Using r2SCAN in VASP, we looked for the biaxial strain in the (11-20) plane at which the mean nearest-neighbour distance of Al2In3P5 (R3m) comes to 2.434 Å, allowing a deviation of 0.002 Å. The available runs are restricted to -3, -2, -1 and 0 %, and intermediate settings were not computed.

At -3 %, the starting point, the result is 2.407 Å. The value so far is too low, and since stretching a crystal usually moves its atoms apart, the next run moved to -1 %, which gave 2.433 Å. That is close enough to the target, 2.434 Å, and the search stops here after two runs.